# Finding a crystal with a given Young's modulus among crystals of space group Imm2

Here it is shown how one of 14 crystals of space group Imm2 can be found with a Young's modulus within 9.00 GPa of 257.31 GPa. Each calculation is made with MACE-MPA-0 in MACE 0.3.16 and covers a single candidate.

From earlier calculations, the mean nearest-neighbour distance is already available for every candidate. These values are shown below.

| candidate | mean nearest-neighbour distance (Å) |
|---|---|
| AlGa4As4P | 2.4398 |
| Zn2CdHg2Te5 | 2.7541 |
| Al2In3As5 | 2.5402 |
| B3P2N | 1.7509 |
| CoNi2Ru2Si10 | 2.3614 |
| Zn2CdTe3 | 2.7161 |
| Zn2CrTe3 | 2.6924 |
| B3SbAsP | 2.0722 |
| Mg5TeSeS3 | 2.5363 |
| Zr4Hf2TiNbO16 | 2.0531 |
| TaNbAsP | 2.5440 |
| Na2La2Sb2O | 2.7057 |
| MgZn6O7 | 1.9998 |
| ZnCd4Te5 | 2.8032 |

For crystals of space group Imm2, the mean nearest-neighbour distance and the Young's modulus have mostly moved in opposite directions in earlier results: a larger mean nearest-neighbour distance went with a lower Young's modulus. The next candidate is chosen on this basis.

The first candidate is Mg5TeSeS3, for which a Young's modulus of 45.29 GPa is obtained. A smaller mean nearest-neighbour distance should bring the value up, so B3P2N is chosen, with 1.7509 Å. Its result is 252.78 GPa. Since the result is close enough to the target, 257.31 GPa, this crystal is taken as the answer.